For Sr2ZnBi2 (Ibam), the strain along [001] under uniaxial stress is sought at which the mean nearest-neighbour distance amounts to 3.0413 Å, with a tolerance of 0.0005 Å. Calculations with PBE in VASP 6.6.1 serve to find it. The settings open to calculation are restricted to -1.2, 0, +1.2 and +2.4 %.

The starting point is 0 %, for which 3.0337 Å is found. Because the current result is too low and stretching a crystal usually moves its atoms apart, the search proceeds to +1.2 %. The value found there is 3.0371 Å. A straight line through the last two runs reaches the target at about +2.7 %. The nearest available setting is +2.4 %, which gives 3.0411 Å. The deviation from the target of 3.0413 Å is within the tolerance, so the search stops here, after three runs in all.